Goal: find among 8 crystals that contain carbon a crystal whose electronic permittivity is 2.473, within 0.100. Each candidate was calculated separately with r2SCAN+D4 in the unnamed plane-wave code. The band gap of each candidate was already known from earlier calculations and is listed below.

| candidate | band gap (eV) |
|---|---|
| HgH4C3NF2 (P-1) | 2.8 |
| HgH4C3I2N (P-1) | 2.5 |
| TeH3C4 (P2_1/c) | 2.1 |
| CuBC4N4 (P-43m) | 3.5 |
| Al4CN2O (I-42m) | 2.5 |
| SiC (wurtzite) | 2.6 |
| SiC2N4 (Pn-3m) | 4.8 |
| Ga4CN2O (I-42m) | 2.0 |

Earlier results had shown that, for crystals that contain carbon, the band gap and electronic permittivity mostly move in opposite directions, a larger band gap going with a lower electronic permittivity. This informed the choice.

The first candidate was HgH4C3I2N, and its electronic permittivity came out as 3.700. The value was above the target. We moved to a larger band gap and took CuBC4N4 (3.5 eV), which gave 3.140. From a linear estimate through the last two results, the target lay near a band gap of 4.7 eV. Of the candidates left, SiC2N4 came closest with 4.8 eV. It gave 2.474. That matched the target of 2.473, and no further crystals were checked.